The biaxial strain in the (001) plane is sought at which Sr2NbRuO6 (I4/m) has a density of 6.24 g/cm³, with a tolerance of 0.02 g/cm³. Calculations with PBE in VASP 6.6.1 decide the question. Only the settings -4.5, -3, -1.5 and 0 % can be computed.

Run 1: at 0 %, result 6.03 g/cm³. Present result: too low. Relevant relation: stretching a crystal usually lowers its density. Next setting: -3 %. Result at -3 %: 6.25 g/cm³. At -3 %, with 6.25 g/cm³, the target of 6.24 g/cm³ is met after two runs.